The task in this entry is to find, among 14 crystals that contain titanium, one whose density is 4.2 g/cm³ within 0.3 g/cm³. Each candidate is calculated separately with r2SCAN in the unnamed plane-wave code. The table below gives the known mean atomic mass of all candidates.

| candidate | structure | mean atomic mass (u) |
|---|---|---|
| Hf3TiO8 | P-43m | 59.28 |
| TiSi | rock salt | 37.98 |
| Ti3C2 | R-3m | 33.52 |
| TiO | P-62m | 31.93 |
| TiO2 | Pbcn | 26.62 |
| Ti3Pt | Pm-3n | 84.67 |
| TiPt8 | I4/mmm | 178.72 |
| TiSe | NiAs type | 63.42 |
| Ti6O | P-31m | 43.31 |
| TiCo | zinc blende | 53.40 |
| BaTiO3 | R3m | 46.64 |
| TiHg2 | fluorite | 149.68 |
| Ti4H3 | P-42m | 27.78 |
| TiAl3 | Pmm2 | 32.20 |

The choice is guided by a trend seen earlier for crystals that contain titanium. Where the mean atomic mass is higher, the density is mostly higher as well.

I start with Ti3Pt and obtain 8.9 g/cm³.

Since the result lies above the target, I choose a candidate with a lower mean atomic mass. It is Ti3C2 (33.52 u), and the result is 4.6 g/cm³.

A linear estimate from the last two results places the target near a mean atomic mass of 28.76 u. The closest remaining candidate is Ti4H3 (27.78 u). It gives 4.2 g/cm³.

This crystal meets the target of 4.2 g/cm³, so the search ends here.